The aim of this part of the work was to locate the biaxial strain in the (111) plane for which the density of Li2S (antifluorite) equals 1.719 g/cm³ within a tolerance of 0.006 g/cm³. The calculations were carried out with PBEsol in VASP 6.6.1. Since runs are possible only at -2.4, -1.2, 0, +1.2 and +2.4 %, the answer is restricted to these values.

The first calculation, at 0 %, gives 1.688 g/cm³. It is known that stretching a crystal usually lowers its density. As the current result was too low, this pointed to -1.2 % as the next setting, and the run there gave 1.720 g/cm³. This is close enough to the target of 1.719 g/cm³ to fall within the tolerance, which ended the search. If one interpolates between the runs, the target of exactly 1.719 g/cm³ is reached near -1.16 %.